Which of 15 crystals that contain tin has a band gap of 1.68 eV, within 0.10 eV? The band gap is calculated with revPBE in SIESTA, one candidate at a time.

The table below lists the candidates with their mean atomic mass, which is already known.

```json
[
  {"candidate": "Ti2SnPb3O9", "structure": "Cmmm", "mean atomic mass (u)": 65.34},
  {"candidate": "GeSnO4", "structure": "I-4", "mean atomic mass (u)": 42.56},
  {"candidate": "SnO2", "structure": "P6_222", "mean atomic mass (u)": 50.24},
  {"candidate": "Sr2HfSnN4", "structure": "C2/m", "mean atomic mass (u)": 66.06},
  {"candidate": "La5Sn3", "structure": "P6_3/mcm", "mean atomic mass (u)": 131.33},
  {"candidate": "Ba2TiSnO6", "structure": "Amm2", "mean atomic mass (u)": 53.72},
  {"candidate": "Ge2Sn2Te3Se", "structure": "Cm", "mean atomic mass (u)": 105.56},
  {"candidate": "SiGe4Sn3", "structure": "P-43m", "mean atomic mass (u)": 84.34},
  {"candidate": "Sn3TeSeS", "structure": "Imm2", "mean atomic mass (u)": 99.13},
  {"candidate": "InAgAu2Sn", "structure": "P3m1", "mean atomic mass (u)": 147.07},
  {"candidate": "ZrSnPb2O6", "structure": "P4/mmm", "mean atomic mass (u)": 72.03},
  {"candidate": "Ca3SnO", "structure": "Pm-3m", "mean atomic mass (u)": 50.99},
  {"candidate": "SiSn", "structure": "rock salt", "mean atomic mass (u)": 73.40},
  {"candidate": "HfSnO4", "structure": "Cmmm", "mean atomic mass (u)": 60.20},
  {"candidate": "CaSn3", "structure": "Cu3Au type", "mean atomic mass (u)": 99.05}
]
```

Earlier calculations on crystals that contain tin show that the band gap mostly decreases as the mean atomic mass increases. This rule, which we apply only to crystals that contain tin, guides the choice.

Our first choice is SiSn, which gives 0.00 eV. The result is below the target. The next candidate should have a lower mean atomic mass, so we take GeSnO4 (42.56 u) and obtain 2.55 eV. The linear estimate from the last two results is a mean atomic mass of about 53.08 u. We take Ba2TiSnO6, whose mean atomic mass of 53.72 u is nearest, and obtain 1.47 eV. From a straight line through the last two results we estimate a mean atomic mass of 51.55 u. The nearest candidate left is Ca3SnO, with 50.99 u, giving 0.00 eV. This goes against our rule of thumb: Ca3SnO lies further from the target. Clearly the mean atomic mass does not decide everything, and the search goes on. We are below the target, so we move to SnO2, with a lower mean atomic mass of 50.24 u. Its result is 1.75 eV. This is the crystal we were looking for, so the search ends after five runs.